This search looks for a crystal with a mean nearest-neighbour distance of 1.97 Å, within 0.04 Å, among 10 crystals of two elements. Each candidate is calculated separately with HSE06 as implemented in VASP 6.6.1.

For each candidate, the mean atomic mass is known in advance. The values are as follows.

| candidate | mean atomic mass (u) |
|---|---|
| Al2O3 (R-3c) | 20.39 |
| HgTe (P6_422) | 164.09 |
| AuPd (CsCl type) | 151.69 |
| SnO2 (Pa-3) | 50.24 |
| SnO2 (P6_222) | 50.24 |
| Al3W (I4/mmm) | 66.20 |
| AuPt (CsCl type) | 196.03 |
| GaN (zinc blende) | 41.87 |
| TiO2 (Fd-3m) | 26.62 |
| SrPb2 (CdI2 type) | 167.34 |

The selection relies on a trend seen in earlier results for crystals of two elements: a higher mean atomic mass mostly accompanies a larger mean nearest-neighbour distance.

The search begins with SrPb2, which gives 3.19 Å. The result is too high. The next candidate therefore has a lower mean atomic mass: Al2O3, at 20.39 u, which gives 1.85 Å. The last two results, taken on a straight line, reach the target at a mean atomic mass of approximately 33.55 u. The candidate closest to this value is TiO2 (26.62 u), for which the result is 1.80 Å. For TiO2, the result departs from the target instead of approaching it. This indicates that the mean atomic mass does not account for everything. The search continues nonetheless. As the result lies below the target, SnO2 (Pa-3) is chosen next for its higher mean atomic mass of 50.24 u. It yields 2.08 Å. A linear estimate from the last two results puts the target near a mean atomic mass of 40.96 u. The nearest remaining candidate is GaN (41.87 u), which yields 1.95 Å. This meets the target within the tolerance, and the crystal sought is thus identified.